Selection of a crystal by electron affinity from films with (100) faces that contain fluorine

Calculations with PBEsol in Quantum ESPRESSO were made for one candidate after another, to find among 11 films with (100) faces that contain fluorine one with an electron affinity of 1.06 eV within 0.20 eV.

Before the search, the band gap of each candidate was known from earlier calculations. The values were these.

| candidate | crystal structure | film | band gap (eV) |
|---|---|---|---|
| PbClF(100) | P4/nmm | 6.1 Å | 3.273 |
| MgFeF4(100) | Cmmm | 6.7 Å | 0.177 |
| YOF(100) | P4/nmm | 5.7 Å | 3.393 |
| BaIF(100) | P4/nmm | 9.2 Å | 3.744 |
| CsHF2(100) | I4/mcm | 12.2 Å | 6.394 |
| BaLiTeF(100) | P4/nmm | 8.9 Å | 2.026 |
| CaCdF4(100) | C2/m | 18.7 Å | 4.288 |
| Li2AgF6(100) | P4_2/mnm | 9.5 Å | 0.290 |
| ZnCdF4(100) | Cmmm | 13.9 Å | 2.461 |
| Ba2Mn2Se2OF2(100) | I4/mmm | 4.2 Å | 0.510 |
| LaTeF(100) | P4/nmm | 8.5 Å | 1.435 |

Earlier results for films with (100) faces that contain fluorine had shown that those with a larger band gap mostly had a smaller electron affinity. This guided the choice of candidates.

1. The first candidate, ZnCdF4(100), gave an electron affinity of 5.91 eV.
2. The result exceeded the target, and CsHF2(100), whose band gap was 6.394 eV, was chosen for its larger band gap. It gave 1.17 eV.

With this result, the crystal that had been sought was found after two runs.